Setting biaxial strain in the (001) plane for a target mean nearest-neighbour distance in GeSiC2 (P-4m2)

Which biaxial strain in the (001) plane gives GeSiC2 (P-4m2) a mean nearest-neighbour distance of 1.914 Å? The tolerance is 0.001 Å. Runs with PBE in VASP settle this. The permitted settings are -2.25, -1.5, -0.75 and 0 %. Runs at other settings are not possible.

The first run, at 0 %, gives 1.927 Å.
The result up to now is too high. The relevant fact is that stretching a crystal usually moves its atoms apart. This points toward -0.75 %. At -0.75 % the value is 1.921 Å.
A linear estimate from the last two runs puts the target near -1.63 %. The run is made at -1.5 %, the closest setting. The result is 1.914 Å.
This value counts as a match for the target of 1.914 Å. The search ends here.